Finding the share of Zn replaced by Hg that gives ZnSe (wurtzite) a chosen shear modulus

Problem: find the share of Zn replaced by Hg for which the calculated shear modulus of ZnSe (wurtzite) lies within 0.7 GPa of 13.7 GPa. Method: PBEsol, in the unnamed code. Only the following settings are available for runs: 0, 25, 50, 75 and 100 %.

The run at 25 % comes first and gives 23.1 GPa. The first value lies above the target. To learn which way to move, we add a run at 50 %, giving 19.2 GPa. The linear estimate from the last two runs is about 85 %. The nearest setting we can use is 75 %, and it yields 16.1 GPa. A straight line through the last two runs reaches the target at about 94 %. The nearest available setting is 100 %, which gives 14.0 GPa. This result is close enough to the target of 13.7 GPa, and we stop here after four runs.